## A screen of crystals of three elements by volume per atom

The question addressed here is which of 12 crystals of three elements reaches a volume per atom of 11.5 Å³, allowing a deviation of 0.6 Å³. Candidates were calculated singly with rev-vdW-DF2 in VASP.

For every candidate, the mean atomic mass is known beforehand and given below.

```
candidate  structure  mean atomic mass (u)
GePbBr6         P312                  94.9
Ni3PtO8        P-3m1                  41.6
Cd2TeSe       P4/nmm                 107.8
ScB3N4            Pm                  16.7
TaCrSe4       Pmn2_1                  91.5
VWSe4          P-6m2                  91.8
MgRuAs2          R3m                  68.8
NbMoS4         P-6m2                  52.8
Sn2Te2C       I4/mmm                 100.9
LiPO2           P4mm                  17.5
WSnS4          P-6m2                  71.8
Ge2AsF        Pmn2_1                  59.8
```

In earlier results for crystals of three elements, crystals with a higher mean atomic mass have mostly shown a larger volume per atom. This observation is used to choose among the candidates.

The search begins with Ge2AsF, which gives 20.6 Å³. As the result exceeds the target, the search moves to a lower mean atomic mass. The next candidate, LiPO2 (17.5 u), yields 11.1 Å³. This is the crystal that was looked for, and the search concludes after two runs.